The target is a density of 4.7 g/cm³, within 0.1 g/cm³. The candidates are 14 crystals of space group P-43m that contain arsenic. One candidate at a time is calculated with PBEsol in the unnamed plane-wave code. The mean atomic mass of each candidate is already known. The table lists it.

| candidate | mean atomic mass (u) |
|---|---|
| In4As3P | 89 |
| In4SbAs3 | 101 |
| GaAl3As4 | 56 |
| In4AsP3 | 78 |
| Ga4SbAs3 | 78 |
| Al4SbAs3 | 57 |
| Mg3Fe3As4 | 54 |
| Al3InAs4 | 62 |
| Ga3AlAs4 | 67 |
| Ti4Co4Sb3As | 72 |
| Ti4Co4SbAs3 | 64 |
| AlIn3As4 | 84 |
| Ga4Sb3As | 90 |
| AlB3As4 | 45 |

The choice of candidate follows a rule for crystals of space group P-43m that contain arsenic. In earlier results, a higher mean atomic mass mostly came with a higher density. The first candidate is AlIn3As4. Its density comes out as 5.2 g/cm³. The target is lower. Hence In4AsP3 is tried, whose mean atomic mass is lower at 78 u. Its value is 5.0 g/cm³. The linear estimate from the last two results is a mean atomic mass of roughly 69 u. Ga3AlAs4, with 67 u, is the closest of those left, and its result is 4.9 g/cm³. If the last two results are joined by a straight line, the target corresponds to a mean atomic mass of roughly 45 u. Among those not yet calculated, AlB3As4 (45 u) is nearest, and the result is 4.7 g/cm³. This crystal is the one that was looked for.